Aim of this series: the biaxial strain in the (010) plane giving Ga2O3 (C2/m) a band gap of 1.963 eV within 0.010 eV, found from runs with PBE in VASP. Only the settings 0, +0.5, +1 and +1.5 % were available for runs.

Run 1 was made at 0 % and gave 1.984 eV. The first run had used a setting at one end of the range, and its result was too high. Only settings on one side were left, so +1 % came next. It gave 1.866 eV. The target lay between the results at 0 % and +1 %, so the next run was at +0.5 %, between them. It gave 1.926 eV. No setting met the target of 1.963 eV. The neighbouring settings 0 % and +0.5 % bracketed it, but neither result was within the tolerance. The closest was 0 %, with 1.984 eV. A straight line between the two results reached the target at about +0.18 %.

The runs were as follows, in the order they were done.

| strain (%) | band gap (eV) |
|---|---|
| 0 | 1.984 |
| 1 | 1.866 |
| 0.5 | 1.926 |